Which of 14 crystals of space group Cmmm has a mean nearest-neighbour distance within 0.0300 Å of 2.6639 Å? Candidates are calculated one by one with PET-OMat-S in UPET 0.3.1.

Each candidate's mean atomic mass is known beforehand and is given in the table below.

```
candidate       mean atomic mass (u)
TaNbGa6                        86.52
TaBrN                          91.62
MgFeF4                         26.02
Nb2Cr3WN6                      50.81
Ni3Pt                          92.79
Cu3Ru                          72.93
GaInN2                         53.14
FeCo                           57.39
Al2GaCo2Pt                     72.77
CdSn2Pb3Te4Se2                136.65
HfSnSe4                       102.18
La3Al2FeO9                     44.70
Ga2HgAs2                       97.98
YNiSi3                         46.37
```

For crystals of space group Cmmm, earlier results link a higher mean atomic mass with a larger mean nearest-neighbour distance in most cases. Candidates are picked on that basis. Starting with Ni3Pt, the result is 2.5732 Å. Since the value is below the target, a crystal with a higher mean atomic mass is chosen next. This is HfSnSe4 (102.18 u), which gives 2.6659 Å. The result matches the target of 2.6639 Å within the tolerance, so this crystal is the one sought.